# Screening crystals of space group P3m1 by band gap

This part of the data set looks for a crystal among 11 crystals of space group P3m1 whose band gap is 1.3 eV, to within 0.1 eV. Candidates are calculated one after the other with r2SCAN in the unnamed code. The table below shows the volume per atom of every candidate, as known from earlier calculations.

```
candidate,volume per atom (Å³)
CaAlSiH,17.4
Ga4AsP3,20.9
GaAl3N4,10.7
TiTeSe,26.0
BiTeBr,36.5
Al2InN3,12.1
YIn3N4,16.2
AlGa2As3,22.8
ScAl7N8,10.9
YGa3N4,12.9
YAl3N4,12.1
```

Earlier results for crystals of space group P3m1 show that those with a larger volume per atom mostly have a smaller band gap, and this guided the choice of candidates.

For GaAl3N4, the first crystal tried, the result is 3.9 eV. To bring the value down, the search turns to TiTeSe, which has a larger volume per atom of 26.0 Å³. Its result is 0.0 eV. Drawing a straight line through the two most recent results places the target near a volume per atom of 20.9 Å³. The nearest remaining candidate is Ga4AsP3 (20.9 Å³), which yields 1.4 eV. That result matches the target of 1.3 eV, so this crystal is the one that was sought.